This section looks for an elastic constant C33 of 304.7 GPa among 10 crystals that contain gallium, with a tolerance of 4.0 GPa. Calculations use SevenNet-0 in SevenNet and are done one by one. The following table gives the mean nearest-neighbour distance of every candidate. The values come from earlier calculations.

```
candidate           mean nearest-neighbour distance (Å)
LaGaIn (P-6m2)                                   2.9475
AlGaInP3 (P3m1)                                  2.4142
GaFe6Bi (P-6m2)                                  2.5128
LaLuGa2O6 (P4/mmm)                               2.0750
AlGaIn2Se6 (R3)                                  2.5946
Na2GaBC2 (P-6m2)                                 2.1583
GaAuSn2O6 (R3)                                   2.0760
Ga2In3As3N2 (R3m)                                2.2914
GaInBi2O6 (R3)                                   2.1247
GaIn6Sb7 (R3m)                                   2.8337
```

Among crystals that contain gallium, earlier results link a larger mean nearest-neighbour distance to a lower elastic constant C33 in most cases. We use this to choose.

1. We start with AlGaIn2Se6, which gives 68.5 GPa.
2. The result falls short of the target. We move to LaLuGa2O6, with a smaller mean nearest-neighbour distance of 2.0750 Å, and get 304.5 GPa.

This crystal matches the target. No further candidates are needed.